In this example, the question is which of 11 crystals of the NiAs type that contain sulfur has a density of states near the Fermi level of 1.2 states/eV per atom, within 0.1 states/eV per atom. We calculate the density of states near the Fermi level for one candidate at a time, using r2SCAN in VASP 6.6.1.

As a starting point, the known mean atomic mass of every candidate is listed in the table below.

```
candidate,mean atomic mass (u)
SbS,76.9
ZrS,61.6
CoS,45.5
GeS,52.3
TiS,40.0
KS,35.6
InS,73.4
VS,41.5
HgS,116.3
YS,60.5
TaS,106.5
```

Since earlier results for crystals of the NiAs type that contain sulfur show that a higher mean atomic mass mostly comes with a lower density of states near the Fermi level, the mean atomic mass gives us a hint about where to look.

We begin with GeS. Its calculated density of states near the Fermi level is 0.1 states/eV per atom. That falls short, so the next candidate is KS, with a lower mean atomic mass of 35.6 u. Its result is 1.2 states/eV per atom. That value is close enough to the target of 1.2 states/eV per atom, and this crystal is the one the search was after. It took two runs.